## A target elastic constant C11 among elemental crystals

The task: find one of 9 elemental crystals whose elastic constant C11 is 1059 GPa, within 20 GPa. We calculate candidates one by one with PBEsol in Quantum ESPRESSO.

We already know the mean nearest-neighbour distance of every candidate from earlier calculations. Here they are.

| candidate | structure | mean nearest-neighbour distance (Å) |
|---|---|---|
| Re | hcp | 2.73 |
| Ir | fcc | 2.71 |
| Re | fcc | 2.74 |
| Sb | Pm-3m | 3.06 |
| Mg | R-3m | 3.17 |
| Tc | fcc | 2.71 |
| C | diamond | 1.54 |
| Cd | fcc | 3.08 |
| Pb | hcp | 3.44 |

We draw on earlier results for elemental crystals. In these, a larger mean nearest-neighbour distance mostly means a lower elastic constant C11. That steers the choice.

We start with Mg. The result is 66 GPa. Below the target. Next comes Ir, with a smaller mean nearest-neighbour distance of 2.71 Å. It gives 644 GPa. This is too low. So we pick a crystal with a smaller mean nearest-neighbour distance: C, with 1.54 Å. It gives 1069 GPa. So this crystal is the one we want. The search ends.